# Finding the strain along [0001] under uniaxial stress that gives Al2GaP3 (P3m1) the wanted volume per atom

This part concerns Al2GaP3 (P3m1). Using LDA calculations in GPAW, I search for the strain along [0001] under uniaxial stress at which its volume per atom is 20.44 Å³, give or take 0.02 Å³. For this question I am limited to the settings 0, +1, +2 and +3 %, and I cannot place runs between them.

I started at 0 %, which gives 20.09 Å³. The value so far was too low. Since stretching a crystal usually gives it more volume, I moved to +2 %, on the side this points to, and obtained 20.32 Å³. A straight line through the last two runs reaches the target at about +3.0 %. The nearest available setting is +3 %, which gives 20.44 Å³. That is close enough to the target of 20.44 Å³, and the search ends here.